The task is to find the pressure that gives B13N2 (R-3m) a density of 2.644 g/cm³, to within 0.008 g/cm³. The runs use r2SCAN in VASP 6.6.1. Calculations are available only at the following settings: 0, 4, 8 and 16 GPa.

The search begins at 8 GPa, with a result of 2.686 g/cm³. The value so far is too high. Since pressure raises the density, the next run moves to 0 GPa, which gives 2.605 g/cm³. From the last two runs, a linear estimate gives about 3.9 GPa. The closest available setting, 4 GPa, yields 2.646 g/cm³. With this value inside the tolerance, no further runs are needed.